Which biaxial strain in the (001) plane gives IrMoO5 (Amm2) an in-plane stress of −8.8 GPa within 0.8 GPa? Runs with PET-OMat-S in UPET answer this. Only the settings -1.6, -0.8, +0.8 and +1.6 % are available for runs.

Run 1 at +0.8 %: 3.8 GPa. The value so far is too high. Since more stretching needs more tensile stress, the next setting is −0.8 %, which gives −4.3 GPa.

By a straight line through the last two runs, the target lies at about −1.69 %. Run at −1.6 %, the nearest available: −8.8 GPa. That matches −8.8 GPa within tolerance, and the search stops here, after three runs.